## Searching lutetium-doped crystals for a given maximum gap near the Fermi level

Question: which of 10 lutetium-doped crystals has a maximum gap near the Fermi level of 1.1 eV, within 0.2 eV? We calculate the maximum gap near the Fermi level with r2SCAN+rVV10 in the unnamed plane-wave code, one candidate at a time.

Earlier calculations give the distance to the site's neighbours for each candidate, as follows.

```
candidate  crystal structure                      defect  mean distance to neighbours (Å)
GeSb2Te4                 R3m  Lu-doped, cell of 28 atoms                           3.0142
ZrSiO4              I4_1/amd  Lu-doped, cell of 48 atoms                           2.2744
Y2O3                    C2/m  Lu-doped, cell of 30 atoms                           2.3329
LaAlO3                  R-3c  Lu-doped, cell of 40 atoms                           2.6323
PbTiO3                  P4mm  Lu-doped, cell of 40 atoms                           2.1294
SrSc2O4                 Cmcm  Lu-doped, cell of 42 atoms                           2.2137
SnS2                  P6_3mc  Lu-doped, cell of 24 atoms                           2.6413
Ba3MoO6                 C2/m  Lu-doped, cell of 40 atoms                           2.2355
ScInTe3               Cmc2_1  Lu-doped, cell of 30 atoms                           3.0193
InSe                     R3m  Lu-doped, cell of 28 atoms                           2.7520
```

Among lutetium-doped crystals, a larger distance to the site's neighbours has mostly gone with a smaller maximum gap near the Fermi level in earlier results, so the search uses that.

The first crystal calculated is Lu-doped PbTiO3. Result: 2.2 eV.

Too high, so we go to a larger distance to the site's neighbours: Lu-doped Y2O3 (2.3329 Å), which gives 4.6 eV.

Lu-doped Y2O3 moves us away from the target instead of toward it. The distance to the site's neighbours alone does not settle it. We go on searching. Since that is too high, we pick a crystal with a larger distance to the site's neighbours, namely Lu-doped GeSb2Te4 at 3.0142 Å. It gives 0.3 eV.

The result is below the target, so we move to a smaller distance to the site's neighbours. Lu-doped InSe has 2.7520 Å and gives 0.9 eV.

This crystal meets the condition, and the search ends here.